# Choosing the share of Sb replaced by P for a target formation energy in In4Sb3As (P-43m)

This section looks for the share of Sb replaced by P that brings the formation energy of In4Sb3As (P-43m) to −0.163 eV/atom within 0.010 eV/atom. Each run is a PBE+D3(BJ) calculation in CP2K. The settings we are able to run are 0, 33.3, 66.7 and 100 %, and no others.

Our starting point is 0 %, with a result of −0.073 eV/atom.

The first run used the setting at one end of the range, and its result was already too high. That leaves only the settings on one side, so the next run uses 33.3 %, which gives −0.088 eV/atom.

Still short of the target, though moving the right way. At 66.7 %, further along, the result is −0.124 eV/atom.

The last step went the right way but not far enough, so we go further, to 100 %. That gives −0.191 eV/atom.

Between 66.7 % and 100 % there is no further setting to try, and neither of them lands within the tolerance of the target. Of the two, 100 % comes closest with −0.191 eV/atom. If we draw a straight line between the results, −0.163 eV/atom is reached at about 86 %.

The table below lists every run described above, in the order in which it was made.

| share replaced (%) | formation energy (eV/atom) |
|---|---|
| 0 | −0.073 |
| 33.3 | −0.088 |
| 66.7 | −0.124 |
| 100 | −0.191 |